For Ba2TiSnO6 (P4/mmm), the strain along [110] under uniaxial stress was sought at which the mean nearest-neighbour distance equals 2.1763 Å to within 0.0008 Å, using VASP with r2SCAN. Of all conceivable settings, runs are possible only at 0, +1.5, +3 and +4.5 %.

The search was started at 0 %, where a value of 2.1721 Å was obtained.

Because stretching a crystal usually moves its atoms apart, a result that is too low indicates on which side the next setting lies. +1.5 % was therefore run, giving 2.1769 Å.

The target of 2.1763 Å is thereby met within the tolerance, and the search was stopped.